# Selecting one of the crystals that contain tin by its minimum direct gap

The search looks among 13 crystals that contain tin for one with a minimum direct gap of 1.6 eV, within 0.1 eV. Each candidate is calculated in turn with PBE in CP2K 2026.2. The geometries come from an earlier relaxation with rev-vdW-DF2. The table below gives the known mean atomic mass of every candidate.

| candidate | mean atomic mass (u) |
|---|---|
| CdSn3O4 (P4mm) | 67 |
| Sn2S3 (Pnma) | 67 |
| CaSnO2 (P4mm) | 48 |
| BaSnCO (P3m1) | 71 |
| BaSnO2 (P4mm) | 72 |
| GeSnS2 (Pmc2_1) | 64 |
| MgSnO2 (P4/nmm) | 44 |
| ZrPtSnSe6 (R3) | 98 |
| PtSnP2Se6 (C2) | 85 |
| GeSnS2 (P4mm) | 64 |
| BaSn3O4 (Cm) | 70 |
| ZnSn3O4 (P4mm) | 61 |
| ZrSnS4 (P-3m1) | 56 |

For crystals that contain tin, earlier results link a higher mean atomic mass with a smaller minimum direct gap in most cases. The choice of the next candidate followed this rule. The first calculation, for GeSnS2 (P4mm), gives 0.6 eV. The result is below the target. So the next candidate has a lower mean atomic mass: CaSnO2, at 48 u. It gives 1.8 eV. A linear estimate from the last two results gives a mean atomic mass of about 51 u. The closest remaining crystal is ZrSnS4, at 56 u. Its result is 1.6 eV. ZrSnS4 meets the target with 1.6 eV. The search took three runs.